Searching crystals of space group I-4m2 for a target mean nearest-neighbour distance

We look for a crystal among 9 crystals of space group I-4m2 whose mean nearest-neighbour distance is 2.38 Å, to within 0.02 Å. Each candidate is calculated separately with LDA, using Quantum ESPRESSO. The following table gives the known mean atomic mass of the candidates.

```
candidate	mean atomic mass (u)
Al2InP3	43.6
Al2GaAsN2	37.8
GaIn2As2P	80.0
TaAl2Ni	73.4
TaNbB2O8	35.3
ZrTiSe4	75.8
ZrTiO4	33.8
ZrTiS4	44.6
Cd4HgSeS4	85.7
```

To guide the choice, we rely on a trend seen in earlier results for crystals of space group I-4m2: where the mean atomic mass is higher, the mean nearest-neighbour distance is mostly larger as well.

We begin with Al2GaAsN2. Result: 2.02 Å. We are below the target and go to a higher mean atomic mass: the calculation for TaAl2Ni, with a mean atomic mass of 73.4 u, yields 2.65 Å. Too high. The next candidate should have a lower mean atomic mass, so we take ZrTiS4, whose mean atomic mass is 44.6 u. Result: 2.41 Å. Linear estimate from the last two points: a mean atomic mass of about 41.0 u. The closest remaining candidate is Al2InP3, at 43.6 u, and it yields 2.38 Å. Hence this crystal is the one we set out to find, and the search ends.